This search concerns SnC (zinc blende). We want the thickness of a hydrogen-capped film with (110) faces at which its ionisation energy is 5.008 eV, within 0.020 eV. All runs use PBE in VASP 6.6.1. You can run the calculation at 3.6, 5.4, 7.2 and 9 Å, but at no other setting.

The search starts at 7.2 Å, with a result of 4.608 eV. This falls short of the target. One point is not enough to choose a direction. At 9 Å we get 4.541 eV. The last step went the wrong way. So we try 5.4 Å, on the other side. This gives 4.719 eV. The last step went the right way, but not far enough. We go further, to 3.6 Å. This gives 5.021 eV. The result is within the tolerance. The search is done.